The task is set for GaAlAs2 (Cm). At which share of As replaced by P does its lattice parameter b come to 11.80 Å, within 0.02 Å? Calculations with r2SCAN in the unnamed code are used to answer this. The runs are limited to 0, 33.3, 50, 83.3 and 100 %.

A first run at 33.3 % gives 11.88 Å. This is too high. From one run, the direction is not known. So a second run is made at 83.3 %. It gives 11.67 Å. The target is placed at about 52 % by a straight line through the last two runs. The run at 50 %, the nearest setting, gives 11.81 Å. The tolerance is met, so no further runs are needed.